The goal is the biaxial strain in the (0001) plane that brings the maximum zone-centre phonon frequency without LO shift of AlInAsP (P3m1) to 375.67 cm⁻¹, with a tolerance of 1.00 cm⁻¹. The runs use PBE in GPAW 26.7.0. For this question, the workflow performs runs at -2.4, -1.6, -0.8 and 0 % and at no intermediate setting.

We start at 0 % and obtain 365.43 cm⁻¹. An extreme setting gives the first value, and that value is too low. The search therefore continues on the one remaining side with −0.8 %, which returns 375.07 cm⁻¹. That is within the tolerance, which ends the search after two runs.